# Finding the strain along [11-20] under uniaxial stress that gives MoN (NiAs type) the wanted density

For MoN (NiAs type), I want to know at which strain along [11-20] under uniaxial stress the density equals 8.95 g/cm³ to within 0.01 g/cm³. I run UPET with PET-OMat-S at a series of settings to find out. For this question I am limited to the settings 0, +1.5, +3 and +4.5 %, and I cannot place runs between them.

My first calculation was at +4.5 %. The result is 8.91 g/cm³.

The value so far was too low. Since stretching a crystal usually lowers its density, I moved to +3 %, on the side this points to, and obtained 8.97 g/cm³.

I found no setting that works. The target of 8.95 g/cm³ falls between the results for +3 % and +4.5 %, and there is no available setting between these two. Both results miss the tolerance. The closest is +3 %, at 8.97 g/cm³. Interpolating linearly, I estimate that the target would be reached at about +3.5 %.